# The thickness of a film with (100) faces required for a prescribed mean nearest-neighbour distance in SrSnP (P4/nmm)

For SrSnP (P4/nmm), I determine with PET-MAD-S 1.6 calculations in UPET 0.3.1 the thickness of a film with (100) faces at which the mean nearest-neighbour distance comes to 2.638 Å within 0.002 Å. The settings available to me were 4.3, 6.5, 8.6 and 10.8 Å, and I have no results in between.

The initial run at 8.6 Å gives a value of 2.626 Å. Since the result is too low and one run does not indicate the direction, I add a run at 4.3 Å, which gives 2.591 Å. The change moved away from the target. I therefore try 10.8 Å, on the opposite side, and obtain 2.638 Å. This matches the target of 2.638 Å within the tolerance, so I stopped the search after three runs.